### Screening crystals that contain zinc for a target transverse speed of sound

This search looks among 13 crystals that contain zinc for one with a transverse speed of sound of 1.246 km/s, within 0.050 km/s. Candidates are calculated one by one with CHGNet 0.3.0 in the chgnet package. The mean atomic mass is known for all candidates. It is listed below.

| candidate | mean atomic mass (u) |
|---|---|
| ZnAl2O4 (spinel) | 26.19 |
| ZnFeNiO4 (Imma) | 34.84 |
| ZnCdCo4O8 (F-43m) | 38.68 |
| ZnAg3 (Cu3Au type) | 97.25 |
| ZnS (wurtzite) | 48.72 |
| CaZn5 (P6/mmm) | 61.16 |
| ZrZn (CsCl type) | 78.30 |
| ZnCdNi4O8 (I-4m2) | 38.61 |
| ZnS (rock salt) | 48.72 |
| HfZn2 (cubic Laves) | 103.08 |
| ZnO (rock salt) | 40.69 |
| Mn4ZnO8 (C2/m) | 31.78 |
| Zn2CdO3 (Cmc2_1) | 48.53 |

Among crystals that contain zinc, a higher mean atomic mass mostly goes with a lower transverse speed of sound. This follows from earlier results and guides the search. ZnCdNi4O8 is the first candidate. It gives 2.149 km/s. The value exceeds the target. CaZn5, whose mean atomic mass is higher at 61.16 u, is calculated next. It gives 1.740 km/s. A straight line through the last two results puts the target at a mean atomic mass of about 88.40 u. Of the candidates left, ZnAg3 comes nearest, with 97.25 u. It gives 1.268 km/s. This matches the target of 1.246 km/s. The search stops with this crystal.